### Tuning the minimum direct gap of BN (wurtzite) by pressure

We searched for the pressure that brings the minimum direct gap of BN (wurtzite) to 8.29 eV within 0.01 eV, calculating each setting with PBE in the unnamed code. The available runs are restricted to -2, 0, 0.9, 4.5 and 15 GPa, and intermediate settings were not computed.

Starting at 0 GPa, we obtain 8.23 eV. As the result is too low and the direction is not yet known, a second run at 0.9 GPa followed, giving 8.25 eV. The last step helped but did not go far enough, so 4.5 GPa, further along, came next and gave 8.29 eV. With this the target of 8.29 eV is met within the tolerance, and the search is complete.